Which of these 8 crystals of three elements reaches an effective hole mass of 0.39 mₑ, within 0.04 mₑ? We find out by running revPBE+D3(BJ) in Quantum ESPRESSO 7.5 on one candidate after another.

The table lists the band gap of each candidate, as known from earlier calculations.

```
candidate          band gap (eV)
K3Ca2Cl7 (I4/mmm)            5.1
InAlN2 (R3m)                 0.9
BeHgS2 (R3m)                 0.9
Ca4SO3 (Pm-3m)               2.9
MgZnO2 (R-3m)                2.4
GaB3P4 (P-43m)               0.3
GaInN2 (P3m1)                0.4
CdPbI4 (P3m1)                1.9
```

Among crystals of three elements, a larger band gap mostly goes with a larger effective hole mass, according to earlier results. That helps us pick the next candidate. The first candidate is Ca4SO3, and its effective hole mass comes out as 0.75 mₑ. The value is too high. Going to a smaller band gap, the next candidate is MgZnO2 at 2.4 eV, giving 1.18 mₑ. The result for MgZnO2 moved away from the target, against the rule of thumb, so the band gap is not all that counts. We carry on with the search. Since the result is above the target, we pick GaInN2, with a smaller band gap of 0.4 eV. Result: 0.18 mₑ. Since the result is below the target, we pick InAlN2, with a larger band gap of 0.9 eV. Result: 0.36 mₑ. So this is the crystal we wanted, and the search ends here.